### Search over biaxial strain in the (11-20) plane for a target volume per atom of Al3Ni2 (R-3m)

The question addressed is at which biaxial strain in the (11-20) plane the volume per atom of Al3Ni2 (R-3m) reaches 13.87 Å³, within 0.02 Å³. This is answered by SevenNet-l3i5 calculations in SevenNet 0.13.0. The choice of setting is confined to 0, +1, +2 and +3 %, as runs cannot be performed anywhere else.

A first run was made at +1 %, giving 13.73 Å³. With the value so far being too low, the search is moved towards +3 %, because stretching a crystal usually gives it more volume. This run gives 14.00 Å³. The linear estimate based on the last two runs is about +2.0 %. Since +2 % is the nearest available setting, it was chosen, giving 13.86 Å³. As the target is reached within the tolerance, the search is stopped. Three runs were made in all.